The question for La3InN (Pm-3m) is at which biaxial strain in the (001) plane its maximum zone-centre phonon frequency without LO shift reaches 349 cm⁻¹, within 3 cm⁻¹. We are answering it with PBEsol calculations in VASP. Only -3, -2, -1 and 0 % are open to us as settings for the runs.

First up is the run at 0 %, which gives 313 cm⁻¹. A value that is too low from the very end of the range narrows things down to one side. Our next run therefore used −1 %, and it returned 331 cm⁻¹. Following a straight line through the last two runs, the target should be near −2.0 %. At −2 %, the nearest setting available, we get 349 cm⁻¹. This is close enough to the target of 349 cm⁻¹, and we stop after three runs.